Among 12 crystals of space group C2, which one reaches an effective electron mass of 0.41 mₑ within 0.06 mₑ? The effective electron mass is calculated for a single candidate at a time, using PBE in CP2K.

From earlier calculations, the minimum direct gap of each candidate is already known, and the table below lists these values.

```
candidate    minimum direct gap (eV)
SiGeSn2O8                      2.538
Li2HfWO6                       3.558
Cd6TeSe3S2                     0.512
BiSbS3                         1.401
AuAsP2O7                       2.318
Hf2GeO6                        4.517
SiGe2SnO8                      2.732
MgSi2SnO7                      2.999
MgGa2Se2S2                     2.009
LuYSi2O7                       4.780
Al2Ag2TeSe3                    0.993
Zr2HfO6                        4.663
```

To choose the next candidate, we rely on a trend seen in earlier results for crystals of space group C2: a larger minimum direct gap mostly comes with a larger effective electron mass. Starting with Li2HfWO6, we get 2.97 mₑ. That is too high, so next comes a crystal with a smaller minimum direct gap: Cd6TeSe3S2, whose minimum direct gap is 0.512 eV. It gives 0.06 mₑ. Going by a linear estimate through the last two results, the target lies at a minimum direct gap near 0.878 eV. Among the remaining crystals, Al2Ag2TeSe3 is closest with 0.993 eV, and it gives 0.12 mₑ. A linear estimate from the last two results places the target near a minimum direct gap of 3.318 eV. The closest remaining candidate is MgSi2SnO7, at 2.999 eV, which gives 0.44 mₑ. This crystal meets the target of 0.41 mₑ within the tolerance, which ends the search after four runs.